Of 12 crystals of three elements, one is sought whose elastic constant C44 is 48.85 GPa, within 2.00 GPa. Runs use PBEsol in SIESTA 5.4.2, one candidate after another.

From earlier calculations, the candidates have the following values of volume per atom.

| candidate | structure | volume per atom (Å³) |
|---|---|---|
| ScInO3 | R32 | 12.3 |
| SrAg2Se2 | P-3m1 | 24.2 |
| ZnIn2O4 | spinel | 12.9 |
| La3AlC | Pm-3m | 27.5 |
| LiTaO3 | R-3 | 11.1 |
| InAuSn | half-Heusler | 24.3 |
| AlInO3 | R-3c | 10.0 |
| NaBiSe2 | R-3m | 26.7 |
| AlInBi2 | P-4m2 | 35.4 |
| Li2AgSb | Heusler | 16.9 |
| In2SbP | P3m1 | 30.3 |
| CdAuSn2 | P-3m1 | 24.4 |

Earlier results for crystals of three elements show that those with a larger volume per atom mostly have a lower elastic constant C44. This guides the choice here, though the rule is drawn from crystals of three elements only. Starting with La3AlC, the result is 35.89 GPa. That is too low, so next comes a crystal with a smaller volume per atom: InAuSn, at 24.3 Å³. It gives 17.10 GPa. InAuSn does not follow the guide: its result is further off. Volume per atom alone does not decide the matter, and the search continues. Since the value is too low, ScInO3 is chosen for its smaller volume per atom of 12.3 Å³. Its result is 67.20 GPa. Linear estimate from the last two results: a volume per atom of about 16.7 Å³. The closest remaining candidate is Li2AgSb, at 16.9 Å³. It gives 47.69 GPa. The answer is Li2AgSb, at 47.69 GPa. Four runs were needed.